I have 8 films that contain tellurium to choose from, and I want one with an electron affinity of 3.39 eV within 0.04 eV. I compute the electron affinity for one candidate at a time, with PBE in SIESTA 5.4.2. Before these calculations, the structures had been relaxed with LDA.

I start from earlier calculations, which give the band gap for every candidate:

```
candidate          crystal structure    film  band gap (eV)
Ge2SnTe2Se(11-20)               P3m1   6.2 Å           0.39
Zn2CdHg2Te5(010)                  Cm   8.8 Å           1.57
Pt2TeSeS2(010)                    Cm   3.8 Å           0.47
ZnTe(110)                zinc blende   6.4 Å           1.67
Sb4Te5Se(110)                   C2/m  14.2 Å           0.20
ZnHgTeSe(11-20)                  R3m   4.2 Å           2.28
MgCdTe2(11-20)                  P3m1   9.1 Å           2.40
Ga2GeTe(11-20)                   R3m   4.2 Å           1.23
```

I used a trend from earlier results for films that contain tellurium. Those with a larger band gap mostly have a smaller electron affinity. Starting with Ge2SnTe2Se(11-20), I get 4.07 eV for the electron affinity. The value is above the target. I therefore chose Zn2CdHg2Te5(010), with its larger band gap of 1.57 eV, and got 3.40 eV. This crystal is the one that matches the target of 3.39 eV, so the search is complete.